Searching among crystals that contain tantalum for a chosen density of states near the Fermi level

To find which of 12 crystals that contain tantalum reaches a density of states near the Fermi level of 0.88 states/eV per atom within 0.03 states/eV per atom, candidates are calculated in turn with PBE in CP2K 2026.2.

Previous calculations supply the mean nearest-neighbour distance of all candidates, as shown in the table below.

```
candidate    structure  mean nearest-neighbour distance (Å)
TaNbB2            Amm2                                2.148
Ta2WCN2           Amm2                                2.218
TaNbCN          P4/mmm                                2.215
TaNbCoRu5         Immm                                2.735
TiTaC2            Pmm2                                2.230
ZrTaSi2           R-3m                                2.611
Ti2Ta2Si3Ge         Pm                                2.667
Li2TaNbSe6         R-3                                2.591
Ta3NbN4           Pmm2                                2.221
TiTa2Ru3        P4/mmm                                2.706
TaNb4N5           R-3m                                2.196
HfTaC             P3m1                                2.224
```

Earlier results for crystals that contain tantalum show that those with a larger mean nearest-neighbour distance mostly have a higher density of states near the Fermi level. This trend guides the choice of the next candidate.

1. The first candidate is ZrTaSi2, and its density of states near the Fermi level comes out as 0.57 states/eV per atom.
2. As the result falls short of the target, we turn to a crystal with a larger mean nearest-neighbour distance, namely TiTa2Ru3 (2.706 Å), which yields 0.90 states/eV per atom.

This is the crystal the search was looking for, so no further candidates need to be checked.